This experiment determines, with r2SCAN in the unnamed code, the share of Ga replaced by In at which Ga2TeS2 (I4_1md) has a mean nearest-neighbour distance within 0.0090 Å of 2.3991 Å. Only the settings 0, 25, 50, 75 and 100 % are available for the calculations.

At 0 % the first result is 2.3497 Å. Since the result at the extreme setting was already too low, the search continues on the one remaining side with 25 %, which gives 2.3750 Å. The last two runs, joined by a straight line, place the target at about 49 %. At 50 %, the nearest setting available, the result is 2.3996 Å. This meets the target of 2.3991 Å within the tolerance, and the search stops here.